Pd4Se (P-42_1c): setting the in-plane stress by adjusting the biaxial strain in the (001) plane

To find the biaxial strain in the (001) plane at which Pd4Se (P-42_1c) has an in-plane stress of 1.4 GPa (within 0.1 GPa), I did a series of r2SCAN runs with VASP 6.6.1. I should mention that I'm limited to -1, -0.5, +0.5 and +1 %, and runs at any other setting aren't possible.

A first calculation at -0.5 % came out at -0.7 GPa. Because more stretching needs more tensile stress, a value that is too low tells you which side of the range to search. I therefore went to +0.5 % and got 0.7 GPa. Fitting a straight line to the last two runs points to about +1.00 %. The run at +1 %, as close to that as the settings allow, gave 1.4 GPa. That falls within the tolerance, so no further runs were needed.